Adjusting the biaxial strain in the (001) plane to obtain a chosen Fermi velocity for NiPtGe (I-4m2)

The aim of this part is to find the biaxial strain in the (001) plane at which the Fermi velocity of NiPtGe (I-4m2) reaches 8.05 ×10⁵ m/s, to within 0.02 ×10⁵ m/s, using PBE calculations in CP2K 2026.2. Only the settings -2.25, -1.5, -0.75 and 0 % were available for the runs.

The search begins at -2.25 %, where the result is 7.78 ×10⁵ m/s.

A value below the target was obtained in the first run, which used a setting at one end of the range. The search is therefore continued on the one remaining side, with -0.75 %. The result is 8.05 ×10⁵ m/s.

That is within the tolerance, so this run concluded the search.